To determine at which strain along [001] under uniaxial stress the mean nearest-neighbour distance of MnAl4Au (I422) comes to 2.6299 Å (within 0.0005 Å), we performed a series of PBE calculations with VASP 6.6.1. Runs can be carried out only at -0.75, 0, +0.75 and +1.5 %, with no intermediate settings.

Starting at 0 %, we obtain 2.6263 Å.

It is known that stretching a crystal usually moves its atoms apart. As the value reached so far is too low, the search moves to the side this points to, where +0.75 % gives 2.6301 Å.

With this result inside the tolerance, the search stops, having taken two runs in total.

An exact value of 2.6299 Å would correspond, by interpolation, to about +0.711 %.